We seek the strain along a shortest lattice vector under uniaxial stress that brings the mean nearest-neighbour distance of MoTe2 (single layer) to 2.710 Å, within 0.001 Å, using PBEsol calculations in Quantum ESPRESSO 7.5. Given: calculations can be carried out at 0, +1.2, +2.4 and +4.8 % and at no intermediate or further setting.

First result, at 0 %, is 2.713 Å. Since the first run already sat at an end of the range and came out too high, every remaining candidate lies on one side of it. Next: +1.2 %. Result: 2.710 Å. This is close enough to the target, and the search ends here after two runs.